Determination of the pressure that yields a prescribed change in volume per atom in SrZr2PbO6 (P4/mmm)

Calculations with PET-OMat-S in UPET 0.3.1 are used to find the pressure for which SrZr2PbO6 (P4/mmm) attains a change in volume per atom of -6.449 %, to within 0.200 %. The settings considered here are restricted to 3, 6, 9 and 12 GPa.

The first run, at 3 GPa, yields -1.859 %. The first calculation used the setting at one end of the range and gave a value above the target. The search was accordingly restricted to the remaining side, where 6 GPa yielded -3.554 %.

From a straight line through the two most recent results, the target is expected at about 11.1 GPa. The run is made at 12 GPa, the nearest available setting, and gives -6.540 %. This lies within the tolerance, and the search was concluded after three runs.

A complete list of the runs, arranged chronologically, is given in the following table.

| pressure (GPa) | change in volume (%) |
|---|---|
| 3 | -1.859 |
| 6 | -3.554 |
| 12 | -6.540 |